I wanted the biaxial strain in its plane at which WMoS4 (single layer) has a mean nearest-neighbour distance of 2.394 Å, to within 0.002 Å. To find it, I ran Stillinger-Weber in LAMMPS. Runs are possible at -1.5, -0.75, 0, +0.75 and +1.5 % and at no other settings.

The first run, at 0 %, gives 2.384 Å.

The result so far is too low. Since stretching a crystal usually moves its atoms apart, I moved to +0.75 %, which gives 2.393 Å. The target of 2.394 Å is met within the tolerance, and the search stops.